The task: among 11 crystals of space group P4/mmm that contain tungsten, find one with an elastic constant C12 of 195 GPa, within 6 GPa. Each candidate takes a PET-OMAD-S calculation in UPET, run one after another.

Each candidate's formation energy is known from earlier calculations and is shown below.

```
candidate  formation energy (eV/atom)
NbW3                           -0.031
Ta5W4Mo                        -0.094
TiAlW2                          0.075
SrHf2W2S6                      -1.049
Ti2PtW                         -0.513
BaHf2W2S6                      -1.094
CaHf2W2S6                      -0.986
Ti5Ru4W                        -0.592
W2SiC                           0.816
Al5AuW2                        -0.072
TaNbW2                         -0.046
```

We can use a trend from earlier results: in crystals of space group P4/mmm that contain tungsten, a higher formation energy usually comes with a higher elastic constant C12.

Starting with BaHf2W2S6, we get an elastic constant C12 of 34 GPa. That is too low, so the next crystal should have a higher formation energy: NbW3, with -0.031 eV/atom. It gives 195 GPa. That is close enough to the target of 195 GPa, so this crystal is the answer.